## Screening crystals of space group R3m for a target mean nearest-neighbour distance

The question is which of 11 crystals of space group R3m has a mean nearest-neighbour distance of 2.634 Å, within 0.020 Å. The mean nearest-neighbour distance is calculated for one candidate at a time with PBE in SIESTA 5.4.2.

Already known for all candidates, the mean atomic mass is listed below.

\begin{tabular}{lr}
\hline
candidate & mean atomic mass (u) \\
\hline
NbSbF & 77.89 \\
Li2Mg2CO & 15.08 \\
NiSnAs2 & 81.81 \\
Cd4HgSe4S & 99.82 \\
Al5In2P7 & 41.53 \\
Zn4CdO5 & 45.39 \\
Al2Ga2As3P & 56.14 \\
SnPbTeS & 121.39 \\
Mn2PBr & 55.19 \\
Mg2Zn3O5 & 32.47 \\
Na2TaNbO6 & 41.58 \\
\hline
\end{tabular}

For crystals of space group R3m, earlier results point to a link: a higher mean atomic mass usually comes with a larger mean nearest-neighbour distance. The search uses this as a guide. For Al2Ga2As3P, the first candidate, the mean nearest-neighbour distance comes out as 2.464 Å. The value lies below the target, so the search turns to a higher mean atomic mass and takes NiSnAs2, at 81.81 u. This gives 2.430 Å. This does not follow the rule of thumb: NiSnAs2 lies further from the target than before, so more than the mean atomic mass is involved. The search continues. Since the result is below the target, the next candidate has a higher mean atomic mass. The choice is Cd4HgSe4S (99.82 u), which gives 2.636 Å. Its value matches the target of 2.634 Å within the tolerance, so the search ends here.